## Matching a target mean nearest-neighbour distance within crystals of three elements

The search covers 11 crystals of three elements for a mean nearest-neighbour distance of 2.2342 Å, within 0.0300 Å. Each candidate is run separately with MACE-MPA-0 in MACE 0.3.16. The mean atomic mass of each candidate is already known:

| candidate | mean atomic mass (u) |
|---|---|
| Zn6TeSe5 (R32) | 76 |
| Na2MnCl4 (Pbam) | 35 |
| MgSc2Al (Heusler) | 35 |
| B4AsN3 (Pmm2) | 20 |
| BaPbO3 (cubic perovskite) | 79 |
| Zr5VN6 (C2/m) | 49 |
| Pd2TeSe3 (P2_1) | 96 |
| NiPdSn2 (Pmn2_1) | 101 |
| Ti5SnN8 (R-3m) | 34 |
| Cr2TeO6 (P4_2/mnm) | 36 |
| CrGaF5 (Immm) | 31 |

Earlier results for crystals of three elements show that a higher mean atomic mass mostly goes with a larger mean nearest-neighbour distance, which guides the choice.

The search starts with CrGaF5, which gives 1.9220 Å. The result is too low. Next comes Zr5VN6, whose mean atomic mass is higher (49 u). It gives 2.2377 Å. This is the crystal that was wanted, and the search ends.